This section describes a search among 8 crystals of space group P4/mmm for a density of 4.577 g/cm³ (tolerance 0.100 g/cm³). Candidates were calculated sequentially with r2SCAN+D3(BJ) in GPAW. For all candidates, the mean atomic mass is available beforehand, as listed below.

```
candidate   mean atomic mass (u)
CaMg2AsN                   35.52
CsRbH2                     55.10
KNaH2                      16.03
K2CaH2Br2                  40.01
CsSnI2Br                  117.06
CaAg2H2Cl2                 46.96
CsPbI2Br                  134.76
NaAgBr2                    72.67
```

Earlier results for crystals of space group P4/mmm show that those with a higher mean atomic mass mostly have a higher density, and this trend was used to guide the choice of candidates.

The first calculation, for K2CaH2Br2, yields a density of 2.348 g/cm³.

This is too low, so a crystal with a higher mean atomic mass was chosen next: CsSnI2Br, with a mean atomic mass of 117.06 u. It gives 4.344 g/cm³.

From the last two results, a linear estimate gives a mean atomic mass of approximately 126.05 u. Among the candidates not yet calculated, CsPbI2Br (134.76 u) is nearest, and its value is 4.756 g/cm³.

Although the rule guiding the search, combined with the results of three runs, indicates that the desired crystal should have a mean atomic mass of between 117.06 u and 134.76 u, none of the candidates still to be tried lies in that range, and the search therefore ends here. The value closest to the target of 4.577 g/cm³ was 4.756 g/cm³, for CsPbI2Br.